Picking from crystals of space group R3m a crystal with the right heat capacity at 300 K

Among 11 crystals of space group R3m, the aim was to find one whose heat capacity at 300 K is 23.64 J/(K·mol of atoms), give or take 0.20 J/(K·mol of atoms). Each candidate was calculated in turn with PET-OMAD-S, using UPET 0.3.1.

For each candidate, the mean nearest-neighbour distance is known from earlier work, and I've listed it below.

```
candidate  mean nearest-neighbour distance (Å)
In4SbAs2P                                2.628
MgCdSe2                                  2.593
CdGeN2                                   1.922
SnTe                                     3.140
GaInN2                                   1.995
Al4AsP3                                  2.377
GaInP2                                   2.404
BaTiO3                                   2.052
AlBAs2                                   2.179
YScN2                                    2.127
MgSe                                     2.569
```

I chose candidates with one trend in mind: in earlier results for crystals of space group R3m, those with a larger mean nearest-neighbour distance tend to have a higher heat capacity at 300 K.

1. For CdGeN2, the first candidate, the heat capacity at 300 K came out as 19.47 J/(K·mol of atoms).
2. Too low, so I moved to a crystal with a larger mean nearest-neighbour distance, namely In4SbAs2P (2.628 Å), which gave 23.73 J/(K·mol of atoms).

So this is the crystal in question, and the search ended after two runs.